The task is to find the strain along [11-20] under uniaxial stress at which SiO2 (P6_422) has a transverse strain of 0.180 %, to within 0.030 %. Calculations with PBEsol, run in VASP, are used for this. The admissible settings are -1, -0.5, +0.5 and +1 %, and no values between them are computed.

The first run, at +1 %, gives -0.327 %. So far the value is too low. It is known that a crystal that is stretched in one direction usually shrinks across it. The search therefore moves to -0.5 %, with the result 0.163 %. This meets the target of 0.180 % within the tolerance. The search is complete.